Candidates among crystals that contain strontium for a chosen effective hole mass

This entry records a search among 15 crystals that contain strontium for one with an effective hole mass of 2.6 mₑ, within 0.1 mₑ. Candidates are calculated one after another with PBEsol, using VASP.

Previously calculated values of the minimum direct gap are as follows for each candidate.

```
candidate            minimum direct gap (eV)
SrLi4Se2I2 (P4/mmm)                    1.989
Cs2SrSnCl6 (P4/mmm)                    1.495
SrTiAl2O6 (P4/mmm)                     0.879
SrGeH2O4 (I-42d)                       4.291
BaSrO4 (Cmmm)                          2.419
SrLi2SnS4 (I-42m)                      2.416
SrCdAsF (P4/nmm)                       0.938
SrPb3Se2S2 (R-3m)                      0.697
Sr3SO2 (P-3m1)                         2.579
BaSrHfSnO6 (P4/nmm)                    2.470
SrYbMg4Bi4 (C2/m)                      0.438
SrSc2ZrO6 (I-42m)                      2.832
SrSeO3 (P2_1/m)                        3.615
SrO2 (Cmcm)                            2.886
Sr3AsCl3 (Pm-3m)                       1.482
```

In earlier results for crystals that contain strontium, those with a larger minimum direct gap have mostly had a larger effective hole mass. This trend, which holds for crystals that contain strontium, is used to guide the choice.

1. The first candidate is Sr3SO2, with an effective hole mass of 0.7 mₑ.
2. Since this lies below the target, the next candidate is SrGeH2O4, with a larger minimum direct gap of 4.291 eV. It gives 2.7 mₑ.

This is the crystal being sought, so the search ends here.